At what biaxial strain in the (0001) plane does the static permittivity of NaBiS2 (R-3m) come to 46.99, within 0.60? Calculations with PBEsol in VASP provide the answer. Only a fixed set of settings could be run, namely -1.6, -0.8, 0, +0.8 and +1.6 %.

My first calculation was made at -1.6 % and gave 33.86. Since the first result, taken at the outermost setting, was too low, only one direction was left to explore. The next run used 0 % and returned 38.77.

The direction was correct, the distance not. At +1.6 %, further along, the result was 46.84. Since this value lies within the tolerance, no further runs were needed, and the search took three runs in total.